Target mean nearest-neighbour distance for WS2 (R3m): a search over shear strain between [11-20] and [1-100]

The question addressed is which shear strain between [11-20] and [1-100] gives WS2 (R3m) a mean nearest-neighbour distance of 2.3770 Å to within 0.0007 Å. The answer comes from a series of HSE06+D3 calculations in VASP. Calculations are limited to a fixed set of settings, namely 0, +1.2, +2.4 and +3.6 %.

The search begins at +1.2 %, where the calculation gives 2.3862 Å. As the result is too high and the direction of change is not yet known, the workflow tries 0 % next and obtains 2.3909 Å.

A straight line through the last two runs reaches the target at about +3.5 %. The nearest available setting is +3.6 %, which gives 2.3768 Å. With this, the target of 2.3770 Å is met within the tolerance, and no further runs are needed.